The goal is a band gap of 0.711 eV for Zn2TeS (P-4m2), with a tolerance of 0.004 eV. We vary the biaxial strain in the (001) plane and calculate each case with PBEsol+D3(BJ) in PySCF. The crystal structures were relaxed beforehand with PBE, a different method from the one used for these values. The available settings are limited to -3, -2, -1 and 0 %. Other settings cannot be computed.

The first run, at 0 %, gives 0.735 eV. The first setting tried was the outermost one available. The value it produced was too high. Only one direction is left open. The next run uses -1 % and returns 0.713 eV. We are now within the tolerance, and the search is complete.